Problem: find one of 9 single layers with a maximum atomic spin moment of 0.795 μB, allowing 0.100 μB. Calculations use LDA in the unnamed code, one candidate at a time.

Earlier calculations give the following values of mean nearest-neighbour distance for the candidates.

| candidate | mean nearest-neighbour distance (Å) |
|---|---|
| NiBr2 | 2.46 |
| Ta3CrTe4Se4 | 2.56 |
| Ta3CrTe3Se5 | 2.52 |
| Ta3CrSe8 | 2.49 |
| MnBr2 | 2.62 |
| MgMnBr4 | 2.62 |
| Ta3CrTe8 | 2.67 |
| Ta3CrTe7Se | 2.62 |
| VO2 | 1.90 |

In earlier results for single layers, crystals with a larger mean nearest-neighbour distance mostly have a larger maximum atomic spin moment. This rule, which applies to single layers, directs the search. A first calculation, for Ta3CrSe8, yields a maximum atomic spin moment of 1.584 μB. The value exceeds the target, so the choice moves to a smaller mean nearest-neighbour distance. NiBr2 (2.46 Å) gives 1.311 μB. The result exceeds the target. We therefore choose VO2, whose mean nearest-neighbour distance is smaller (1.90 Å), and obtain 0.731 μB. The search therefore ends with this crystal.